### Band gap across crystals of space group I4mm that contain oxygen

Which of 10 crystals of space group I4mm that contain oxygen has a band gap of 2.669 eV, within 0.070 eV? Candidates are calculated one at a time with LDA in VASP.

Known formation energies of the candidates, taken from earlier calculations:

| candidate | formation energy (eV/atom) |
|---|---|
| SrLi2TaNbO7 | -3.06 |
| BaTi2PbO6 | -3.13 |
| InBiTeO2 | -1.15 |
| LaMgScO4 | -3.37 |
| InBiSO2 | -1.21 |
| TaNbO5 | -2.93 |
| YBiTeO2 | -2.20 |
| InBiSeO2 | -1.20 |
| SrEuCuO4 | -2.44 |
| ZrTiGe2O6 | -2.55 |

Previous data on crystals of space group I4mm that contain oxygen link a higher formation energy to a smaller band gap in most cases, and that steers which candidate comes next. First candidate: InBiSeO2, with a band gap of 0.000 eV. The result lies below the target, so the search moves to a lower formation energy. LaMgScO4, at -3.37 eV/atom, gives 2.650 eV. That matches the target within tolerance, and the search ends with this crystal.